Looking for a target band gap among crystals with the wurtzite structure

Which of these 13 crystals with the wurtzite structure reaches a band gap of 7.28 eV (within 0.30 eV)? We check one candidate after another with HSE06 calculations in PySCF 2.15.1. We relaxed the structures with PBE first and then ran the calculations on them.

For each candidate the mean atomic mass is already available:

```
candidate	mean atomic mass (u)
GaN	42
InSb	118
CdS	72
InN	64
LiCl	21
HgTe	164
BN	12
ZnTe	96
BP	21
SiSn	73
SiC	20
InAs	95
GaAs	72
```

For crystals with the wurtzite structure, earlier results suggest that the mean atomic mass and the band gap tend to move in opposite directions: a higher mean atomic mass mostly means a smaller band gap. That guides which candidate to try. We start with HgTe, which gives 0.00 eV. The result is below the target, so we move to a lower mean atomic mass and try LiCl, at 21 u. It gives 7.13 eV. This crystal meets the target of 7.28 eV within the tolerance, and the search ends.